Search among sheets that contain bromine for a target ionisation energy

The task is to pick out, from 14 sheets that contain bromine, a crystal whose ionisation energy is 6.03 eV within 0.10 eV. Candidates are run one after another with r2SCAN+D3(BJ) in VASP. Earlier calculations already give the band gap of every candidate. Listed below.

| candidate | form | band gap (eV) |
|---|---|---|
| ZrBrN | 2 layers | 2.2 |
| BiBrO | 3 layers | 2.6 |
| Nb2SeS3Br4 | single layer | 1.7 |
| MoTe4Br | single layer | 1.3 |
| IrBr3 | 2 layers | 1.9 |
| AuBr | single layer | 2.3 |
| Bi2BrClO2 | single layer | 3.0 |
| Cd3Br4Cl2 | 2 layers | 3.9 |
| NbS2Br2 | single layer | 1.9 |
| CdBr2 | parallel, Br over a deeper Br | 3.7 |
| ZrPbBr6 | single layer | 3.1 |
| La2GeBr2 | single layer | 0.7 |
| Zn2PBr | 2 layers | 0.4 |
| BiBr3 | single layer | 3.4 |

Within sheets that contain bromine, earlier results suggest that a larger band gap mostly means a higher ionisation energy. Candidates picked with that in mind. The first crystal calculated is MoTe4Br, giving 5.34 eV. Going to a larger band gap because the value is too low: IrBr3, band gap 1.9 eV, result 5.97 eV. Search finished with IrBr3, at 5.97 eV, after two runs.